At which biaxial strain in the (0001) plane does the band gap of SnPb2I6 (P3m1) attain 1.900 eV, within a tolerance of 0.007 eV? This question is addressed by rev-vdW-DF2 calculations in VASP. Runs could be performed exclusively at 0, +1.5, +3 and +4.5 %, and no intermediate settings were considered.

The first run, at 0 %, gives 1.919 eV.

A result that is too high at the outermost setting leaves only one direction open. The subsequent run therefore used +1.5 %, for which the value was 1.902 eV. The value thus meets the target of 1.900 eV within the stated tolerance, and the search ends here after two runs.